The task is to find, among 11 crystals that contain copper, a crystal whose density is 11.740 g/cm³ within 0.200 g/cm³. Each candidate is calculated in turn with MACE-MPA-0, using MACE 0.3.16.

For all candidates, the mean atomic mass is known in advance:

| candidate | structure | mean atomic mass (u) |
|---|---|---|
| LaYCuO4 | Aem2 | 50.8 |
| In2CuO4 | I4/mmm | 51.0 |
| In3Cu2Ag5 | Pm | 101.1 |
| CuInS2 | P1 | 60.6 |
| MgCu | P4mm | 43.9 |
| Al5Ni3CuRu | P4mm | 47.6 |
| CuAu5Sn6 | P-3m1 | 146.7 |
| CdCu5O6 | P3m1 | 43.8 |
| TiAlCoCu | Pmmm | 49.3 |
| InCu2Au2Bi | I4mm | 140.8 |
| MgCuO2 | Cmme | 30.0 |

For crystals that contain copper, earlier results link mean atomic mass and density: where the mean atomic mass is higher, the density is mostly higher. This trend guides the choice.

Starting with In2CuO4, the density comes out as 7.126 g/cm³. The value falls short of the target. A crystal with a higher mean atomic mass is next, InCu2Au2Bi with 140.8 u, and it gives 11.863 g/cm³. Its value matches the target of 11.740 g/cm³ within the tolerance, so this is the crystal we were looking for.